Setting biaxial strain in the (100) plane for a target in-plane stress in TiSi (Pnma)

The question is at which biaxial strain in the (100) plane the in-plane stress of TiSi (Pnma) reaches 6.3 GPa, within 0.7 GPa. Calculations with PBE in VASP answer it. The permitted settings are -2.4, -1.2, +1.2 and +2.4 %. Runs at other settings are not possible.

The search starts at -1.2 %. The value there is -3.5 GPa.

The result up to now is too low. The relevant fact is that more stretching needs more tensile stress. This points toward +1.2 %. At +1.2 % the value is 3.3 GPa.

A straight line through the two latest points reaches the target at roughly +2.3 %. The setting +2.4 % comes closest. The run there gives 6.2 GPa.

The tolerance is met. The search is complete after three runs.